This search asks which pressure gives H4C8N (P-1) a volume per atom of 8.77 Å³, within 0.06 Å³. The calculations are done with rVV10 in VASP 6.6.1. Runs can be done at 0, 1, 2 and 3 GPa, but not at any setting in between or beyond.

A first calculation at 0 GPa yields 9.97 Å³. The current result is too high. Given that pressure lowers the volume per atom, the setting 2 GPa is the sensible next step, and it yields 9.08 Å³. Drawing a straight line through the last two points puts the target near 2.7 GPa, so we run at 3 GPa, the closest setting available, and get 8.81 Å³. This result is close enough, so no further runs are needed.